**Screening of crystals that contain oxygen for maximum atomic spin moment**

Which of 14 crystals that contain oxygen has a maximum atomic spin moment of 1.47 μB, within 0.20 μB? The maximum atomic spin moment is calculated for one candidate at a time with LDA in CP2K 2026.2. Structures had previously been relaxed with PBE.

The density of states near the Fermi level of each candidate, known from earlier calculations, is listed below.

| candidate | structure | DOS within 0.2 eV of the Fermi level (states/eV per atom) |
|---|---|---|
| TiCr3O6 | R3 | 0.4 |
| Na2Ti2Sb2O | I4/mmm | 0.6 |
| FeSnBi2O6 | Cm | 0.4 |
| Ca2VSbO6 | I4/m | 0.5 |
| MnCrO3 | R3 | 0.4 |
| Y2MnFeO6 | Fm-3m | 0.2 |
| Mn2SbAsO6 | R3m | 0.1 |
| V2SeI2O | P4mm | 1.0 |
| LaMnTlMoO6 | F-43m | 0.3 |
| TiVO4 | I-4m2 | 0.5 |
| MnCrO4 | Cmmm | 0.7 |
| VCrO3 | R32 | 1.5 |
| TiFe2BiO6 | R3 | 0.9 |
| La2TiFeO6 | P4/mmm | 0.3 |

Earlier results for crystals that contain oxygen show that those with a higher density of states near the Fermi level mostly have a smaller maximum atomic spin moment, which guides the choice of candidates.

TiCr3O6 is taken first and gives 2.95 μB. To lower the result, MnCrO4, with a higher density of states near the Fermi level of 0.7 states/eV per atom, is calculated next: 2.74 μB. Too high, so the search turns to a higher density of states near the Fermi level, choosing TiFe2BiO6 (0.9 states/eV per atom), which gives 3.79 μB. Against the rule of thumb, TiFe2BiO6 lies further from the target, a sign that density of states near the Fermi level is not all that counts. To lower the result, VCrO3, with a higher density of states near the Fermi level of 1.5 states/eV per atom, is calculated next: 0.00 μB. Since the value is too low, V2SeI2O follows, with its lower density of states near the Fermi level of 1.0 states/eV per atom. The result is 1.56 μB. This crystal meets the criterion, and the search concludes after five runs.